This part looks for a crystal among 11 crystals that contain gallium whose formation energy is -0.810 eV/atom, with a tolerance of 0.090 eV/atom. Candidates are calculated one after the other with r2SCAN, using VASP. From previous calculations, the volume per atom is known for all of the candidates. These values are collected in the table.

```
candidate       structure  volume per atom (Å³)
ScTaGa2Pd2         Pmc2_1                16.425
LiGaPtCl6           P-31c                20.092
Ga2InSbP2            Imm2                24.535
Sc2Zr4GaTe2          Amm2                21.756
AlGaInSbAs2            Pm                26.717
SrCaGaSbO6            I-4                11.902
GaInAsN                Pm                18.886
Al3GaAs3P              Pm                22.210
Al3Ga6In2SbP12         C2                21.769
Ga6AsN5              P31m                12.924
AlGaO3                 Cm                 9.968
```

For crystals that contain gallium, previous calculations suggest that a larger volume per atom usually goes together with a higher formation energy. The search made use of this trend.

For the first candidate, LiGaPtCl6, the calculated formation energy is -0.999 eV/atom. This is too low, so the next candidate has a larger volume per atom: Sc2Zr4GaTe2, with 21.756 Å³. It gives -0.758 eV/atom. This result is close enough to the target of -0.810 eV/atom, so the search ends with this crystal after two runs.